Calculations with BLYP in SIESTA are used to find at which biaxial strain in the (100) plane the minimum direct gap of SiGeO4 (Cc) equals 3.94 eV, within 0.01 eV. Calculations are available only at -1, 0, +1 and +2 %.

Starting at 0 %, the result is 3.97 eV. The value is too high, and a single run does not tell which direction to take, so a second run follows at -1 %, giving 4.01 eV. A linear estimate from the two latest runs gives about +0.8 %. Running at +1 %, the closest available setting, yields 3.94 eV. The result is within the tolerance, and with that the search is complete after three runs.